Finding the strain along [0001] under uniaxial stress at which GaAlN2 (P3m1) reaches the wanted effective hole mass

The task is to find the strain along [0001] under uniaxial stress giving GaAlN2 (P3m1) an effective hole mass of 0.785 mₑ, to within 0.005 mₑ. Runs are done with PBE in VASP. At present, runs can be done only at -1.5, -0.75, 0, +0.75 and +1.5 %.

Run 1 at +0.75 % gives 0.704 mₑ. The value is too low, but a single run cannot tell which way to move. At +1.5 % we get 0.685 mₑ. The last step moved away from the target. At −0.75 %, on the other side, the result is 0.742 mₑ. Still short of the target after a step in the right direction. The next run, at −1.5 %, gives 0.787 mₑ. This is close enough to the target, and the search ends after four runs.